**Biaxial strain in the (10-10) plane as a route to a target mean nearest-neighbour distance in ZnHgSeS (P3m1)**

At which biaxial strain in the (10-10) plane does the mean nearest-neighbour distance of ZnHgSeS (P3m1) reach 2.436 Å, within 0.002 Å? Calculations with PBEsol in VASP 6.6.1 answer this. Runs could be performed at -3.6, -2.4, -1.2 and 0 % and at no other settings.

To begin with, a run at 0 % gives 2.458 Å. The value so far was too high. Since stretching a crystal usually moves its atoms apart, the next run moved to -1.2 %, which gave 2.446 Å.

By a linear estimate from the last two runs, the target lies at about -2.2 %. At -2.4 %, the nearest setting available, the value is 2.436 Å. The result falls within the tolerance, which concluded the search.